Finding the biaxial strain in the (001) plane at which Ba2VMnO6 (Pmm2) reaches a target maximum atomic spin moment

At which biaxial strain in the (001) plane does the maximum atomic spin moment of Ba2VMnO6 (Pmm2) reach 2.84 μB, within 0.02 μB? Calculations with PBEsol in the unnamed code are used to find it. The available settings are -3, -1.5, 0, +1.5 and +3 %, and runs at any other setting are not possible.

The first run, at -1.5 %, gives 2.70 μB. The value is too low, and a single point gives no direction. A second run at -3 % gives 2.57 μB. From the last two runs, a linear estimate gives roughly +0.1 %. The closest setting that can be used is 0 %. It yields 2.85 μB. This matches the target within tolerance. Three runs in total.